We want the thickness of a film with (001) faces at which the mean nearest-neighbour distance of Ir (fcc) comes to 2.672 Å, give or take 0.004 Å. Calculations with PET-OMAD-S in UPET 0.3.1 should tell us. The settings available for runs are 3.8, 7.7, 11.5 and 15.3 Å, and only those.

First up is 3.8 Å, giving 2.582 Å.

Too low at the very first setting, which was already at the edge of the range. So the search can only continue on one side, and 11.5 Å is the next stop. It returns 2.659 Å.

The step helped but did not reach the target, so the next run goes further, to 15.3 Å. It comes out at 2.670 Å.

Close enough to the target of 2.672 Å, so we are done after three runs.